Choice of share of Ru replaced by Os to reach a specified mean nearest-neighbour distance for RuP2 (Pnnm)

For RuP2 (Pnnm), the share of Ru replaced by Os is sought at which the mean nearest-neighbour distance equals 2.2951 Å within 0.0005 Å. The search uses PET-OMat-S as implemented in UPET. Runs may be carried out at 0, 25, 50, 75 and 100 %, and at no other settings.

A first calculation at 50 % returns 2.2934 Å. Too low so far. A second run, needed to establish the direction, is made at 100 % and returns 2.2974 Å.

Fitting a straight line to the last two results puts the target at roughly 71 %. The closest setting that can be used is 75 %, and it gives 2.2954 Å. The result is within tolerance, which concludes the search.